Here the goal is a volume per atom of 14.154 Å³ for YAlN2 (P3m1), to within 0.030 Å³, by adjusting the pressure. I did the calculations with PBEsol in CP2K 2026.2. My runs are limited to 0, 1.5, 3 and 6 GPa, with nothing in between.

I started at 0 GPa and got 14.293 Å³.

At this point the value is too high. Since pressure lowers the volume per atom, I moved to 1.5 GPa, which gave 14.136 Å³.

That falls inside the tolerance, and the search took two runs in total.

Between the runs, an interpolation puts exactly 14.154 Å³ at about 1.33 GPa.